## Status of the search among crystals of space group Pm for a wanted maximum zone-centre phonon frequency without LO shift

This search covers 11 crystals of space group Pm. The target is a maximum zone-centre phonon frequency without LO shift of 811.1 cm⁻¹, with a tolerance of 30.0 cm⁻¹, and I calculate the candidates singly with PET-MAD-S 1.6 in UPET. I start from earlier calculations, which give the volume per atom for every candidate:

```
candidate      volume per atom (Å³)
Ga2In2SbN3                   16.431
AuB3Sb3                      22.082
HfSn2N4                      16.300
Lu4AlGaIn4N10                12.022
GaIn3SbP3                    26.431
MgZn2CdS4                    21.653
Mo2Sn2N5F5                   15.015
Ga2In2Sb3As                  30.284
Si3GeSn2P8                   22.732
Al2Ga4SbP5                   21.662
Si3GeSnC3                    15.259
```

For crystals of space group Pm, the maximum zone-centre phonon frequency without LO shift is mostly lower where the volume per atom is larger, according to earlier results. This guided my choice. I started with Al2Ga4SbP5. Its maximum zone-centre phonon frequency without LO shift comes out as 443.4 cm⁻¹. The value is below the target. I therefore chose Mo2Sn2N5F5, with its smaller volume per atom of 15.015 Å³, and got 1083.5 cm⁻¹. From a linear estimate over the last two runs, the volume per atom should be about 17.844 Å³. The closest remaining candidate is Ga2In2SbN3 at 16.431 Å³, which gives 661.1 cm⁻¹. Drawing a straight line through the two latest results suggests a volume per atom of roughly 15.928 Å³. The closest remaining crystal is HfSn2N4, at 16.300 Å³, which yields 827.8 cm⁻¹. This is the crystal I was looking for, so the search ends after four runs.